The task is to find the biaxial strain in the (0001) plane that brings the density of GeSn3Se6S2 (P-3m1) to 5.673 g/cm³, within 0.008 g/cm³. Calculations with PBE+D3(BJ) in VASP answer it. At present the workflow accepts just the settings -1.6, -0.8, 0, +0.8 and +1.6 %.

At 0 %, the first calculation yields 5.587 g/cm³. The result so far is too low. Since stretching a crystal usually lowers its density, the search moves to −1.6 %, which gives 5.674 g/cm³.

This is within the tolerance, so the search ends. By interpolation, the setting for exactly 5.673 g/cm³ is about −1.582 %.